This memo reports a search among 12 crystals that contain tungsten for one with an elastic constant C33 of 47.3 GPa, to within 0.4 GPa. Candidates are calculated one after another with rVV10 using VASP 6.6.1. Known values of the mean nearest-neighbour distance, from earlier calculations, are as follows.

| candidate | structure | mean nearest-neighbour distance (Å) |
|---|---|---|
| WMoSe2S2 | P-6m2 | 2.51 |
| ZrWTe2S2 | P-6m2 | 2.73 |
| WTeSe | P6_3mc | 2.65 |
| WTe2 | P6_3/mmc | 2.77 |
| WMoTe4 | P-6m2 | 2.77 |
| WMoSe4 | P-6m2 | 2.58 |
| NbWS4 | P-6m2 | 2.47 |
| W3MoTe8 | P-6m2 | 2.77 |
| WS2 | R3m | 2.44 |
| WSe2 | P6_3/mmc | 2.58 |
| NbWTe4 | P-6m2 | 2.81 |
| WMoS4 | P-6m2 | 2.44 |

Earlier results for crystals that contain tungsten show that those with a larger mean nearest-neighbour distance mostly have a lower elastic constant C33. This guides the choice of candidates.

Starting with WTe2 gives an elastic constant C33 of 50.1 GPa.

The value is above target. A larger mean nearest-neighbour distance should help, so NbWTe4 (mean nearest-neighbour distance 2.81 Å) was run next and gives 47.1 GPa.

That matches the target of 47.3 GPa, and the search ends after two runs.